## Tuning the uniaxial stress of SrTiO3 (Amm2) by strain along [001] under uniaxial stress

Problem: for SrTiO3 (Amm2), which strain along [001] under uniaxial stress brings the uniaxial stress to -4.604 GPa within 0.700 GPa? Each trial is a PBE calculation in VASP 6.6.1. We may compute the crystal at -3, -1.5, +1.5 and +3 % and at no other setting.

A first run at -3 % yields -6.704 GPa.

Because more stretching needs more tensile stress, a result that is too low calls for -1.5 % next. It gives -3.114 GPa.

No setting meets the tolerance. The target -4.604 GPa lies between the results for the neighbours -3 % and -1.5 %, but neither is close enough. The nearer is -1.5 %, with -3.114 GPa, and a straight line between the two reaches -4.604 GPa at about -2.1 %.